This memo reports a search for the strain along [110] under uniaxial stress at which SnSe2 (I-42d) has a minimum direct gap of 1.627 eV, to within 0.005 eV. All runs use r2SCAN in the unnamed code. Only the following settings can be checked: -4.5, -3, -1.5 and 0 %.

First, at 0 %: 1.697 eV. Too high at the extreme setting means every candidate left lies on one side of it. The next run uses −1.5 % and returns 1.661 eV.

On a linear estimate the target lies at about −2.9 %. Running at the nearest available setting, −3 %, yields 1.625 eV. The result meets the target (1.627 eV) within tolerance. Search complete.